Finding a given minimum direct gap among crystals that contain sulfur

The aim is to identify, among 9 crystals that contain sulfur, a crystal with a minimum direct gap of 2.28 eV within 0.07 eV, calculating the minimum direct gap of one candidate after another with LDA in VASP. Values of the formation energy from earlier calculations are available for all candidates and are shown below.

<table>
<tr><th>candidate</th><th>formation energy (eV/atom)</th></tr>
<tr><td>MgZn2S3 (P3m1)</td><td>-1.0858</td></tr>
<tr><td>Al2SeS (P3m1)</td><td>-0.8092</td></tr>
<tr><td>Zn3BeCd4S8 (Pm)</td><td>-0.7721</td></tr>
<tr><td>GaInSeS (P-6m2)</td><td>-0.5443</td></tr>
<tr><td>PtS (P4_2/mmc)</td><td>-0.5260</td></tr>
<tr><td>In2Au2Se3S (C2)</td><td>-0.2920</td></tr>
<tr><td>KNa5S6 (Amm2)</td><td>-0.9367</td></tr>
<tr><td>Mg2HgSeS2 (Cm)</td><td>-1.0124</td></tr>
<tr><td>BeCd3Hg3S7 (R3m)</td><td>-0.4942</td></tr>
</table>

Earlier results for crystals that contain sulfur point to a tendency for the minimum direct gap to be smaller when the formation energy is higher, and the search makes use of this. The calculation for BeCd3Hg3S7, the first candidate, yields a minimum direct gap of 0.16 eV. Since the result lies below the target, the next candidate should have a lower formation energy. The crystal Mg2HgSeS2, with -1.0124 eV/atom, gives 1.51 eV. To bring the result up, a crystal with a lower formation energy is needed, and MgZn2S3, with a formation energy of -1.0858 eV/atom, gives 2.29 eV. This result lies within the tolerance, and the crystal is the one sought.